Which pressure gives MgO (rock salt) a minimum direct gap of 4.82 eV, within 0.01 eV? Runs with PBEsol in VASP 6.6.1 are carried out until this is settled. Only the settings 0, 1.5, 3 and 4.5 GPa can be used in the calculations.

The run at 0 GPa serves as a starting point and gives 4.65 eV.

An extreme setting was tried first. Its result falls short of the target, which leaves settings on one side only. Next: 1.5 GPa, with 4.74 eV.

According to a straight line through the last two points, the target lies at roughly 2.8 GPa. At 3 GPa, the nearest available setting, the value is 4.83 eV.

This agrees with the target of 4.82 eV within the tolerance, which concludes the search after three runs.

For reference, the following table summarises every run in the sequence in which it was performed.

```
pressure (GPa)  minimum direct gap (eV)
0                                  4.65
1.5                                4.74
3                                  4.83
```